The task is to locate the pressure at which V3Ag (Cu3Au type) reaches a mean nearest-neighbour distance of 2.685 Å, with a tolerance of 0.002 Å. Calculations were done with PBEsol in SIESTA 5.4.2. Only the following settings can be checked: 0, 2.5, 5 and 7.5 GPa.

The first run, at 0 GPa, gives 2.708 Å.

The value so far is too high. Since pressure usually brings the atoms closer together, the next run moves to 5 GPa, which gives 2.686 Å. That is within tolerance of the target, so the search stops here.